**A search among crystals that contain gold for a given density**

This page tracks a search through 14 crystals that contain gold for a density of 13.21 g/cm³ within 0.60 g/cm³, with each candidate calculated separately in the unnamed code at the PBE level. Each candidate's mean atomic mass is known in advance, as shown in the following table.

| candidate | structure | mean atomic mass (u) |
|---|---|---|
| Au2Ge | cubic Laves | 155.5 |
| Au6Ru3Os7 | P1 | 176.0 |
| AuRe2 | P6_3/mmc | 189.8 |
| MgAuCl3 | cubic perovskite | 65.5 |
| Cs2Au | I4/mmm | 154.3 |
| Au2TeS3 | I4/mmm | 103.0 |
| CaAu4 | Cmmm | 165.6 |
| AuS2 | P6_3/mmc | 87.0 |
| AlAu3 | Im-3m | 154.5 |
| AuBiO3 | P6_3/mmc | 90.8 |
| Na4Au | Im-3m | 57.8 |
| AuAs | zinc blende | 135.9 |
| TaAu3PtIr2 | P4mm | 193.1 |
| AuCl | CsCl type | 116.2 |

For crystals that contain gold, earlier results suggest that the mean atomic mass and the density mostly rise together, so those with a higher mean atomic mass tend to have a higher density. This guides the choice.

A first calculation for AuCl gives a density of 9.63 g/cm³. Below target. A candidate with a higher mean atomic mass is taken: Cs2Au, mean atomic mass = 154.3 u, giving 4.24 g/cm³. With Cs2Au the value moved the wrong way, so factors other than the mean atomic mass must play a part. The search goes on. Because the result is too low, we choose AuRe2 next, whose mean atomic mass of 189.8 u is higher. Its value is 19.92 g/cm³. From a straight line through the previous two points, the target should correspond to a mean atomic mass near 174.6 u. Au6Ru3Os7, with 176.0 u, is the closest candidate left and comes out at 18.86 g/cm³. That is too high, so a crystal with a lower mean atomic mass is next: AlAu3, whose mean atomic mass is 154.5 u. It gives 13.01 g/cm³. This crystal meets the tolerance, and the search closes after five runs.